Worked example: the biaxial strain in the (0001) plane at which Te (P3_221) reaches a given volume per atom

At what biaxial strain in the (0001) plane does the volume per atom of Te (P3_221) reach 32.67 Å³, to within 0.03 Å³? We answer this with calculations using PBE+D3(BJ) in CP2K. It should be borne in mind that the computations are limited to -0.5, 0, +0.5 and +1 %.

Starting at -0.5 %, the result is 32.48 Å³. It is known that stretching a crystal usually gives it more volume. With the present result too low, that points us towards 0 %, and the calculation there gives 32.68 Å³. This lies within the tolerance, so we are finished after two runs. Interpolated between the runs, the setting for exactly 32.67 Å³ comes out at about -0.025 %.